### AlBPN (P-6m2): reaching a target volume per atom by varying the biaxial strain in the (0001) plane

Our aim is a volume per atom of 14.547 Å³ for AlBPN (P-6m2), within 0.060 Å³, by choosing the biaxial strain in the (0001) plane. We find the right setting through PBE+D3 calculations done with VASP 6.6.1. Calculations can be run only at the settings -2, -1, 0, +1 and +2 %.

A first run at 0 % gives a value of 14.874 Å³. The result is too high. Physics helps with the next choice here: stretching a crystal usually gives it more volume. Following this, we move to −2 %, which gives 14.278 Å³. If we draw a straight line through the last two results, it meets the target near −1.1 %. We therefore run at −1 %, the closest available setting, and obtain 14.577 Å³. This value is close enough to the target, so the search is finished.

For reference, here are all of these runs again, in the order in which they were made.

```
strain (%),volume per atom (Å³)
0,14.874
-2,14.278
-1,14.577
```